## Finding the biaxial strain in its plane at which GaSe (single layer) has the required maximum zone-centre phonon frequency without LO shift

For GaSe (single layer), the biaxial strain in its plane that gives a maximum zone-centre phonon frequency without LO shift of 300.47 cm⁻¹, within 0.40 cm⁻¹, is sought here with PBEsol in VASP. Calculations can be carried out only at the following settings: 0, +0.75, +1.5 and +2.25 %.

At 0 %, the first run gives 305.89 cm⁻¹.

With the first run at the end of the available range and its result too high, all remaining candidates lie on one side. +0.75 % is tried next and gives 302.96 cm⁻¹.

From a linear estimate through the last two runs, the target lies near +1.39 %. The run at +1.5 %, the closest available, gives 300.21 cm⁻¹.

This meets the target: at +1.5 % the result is 300.21 cm⁻¹, after three runs in total.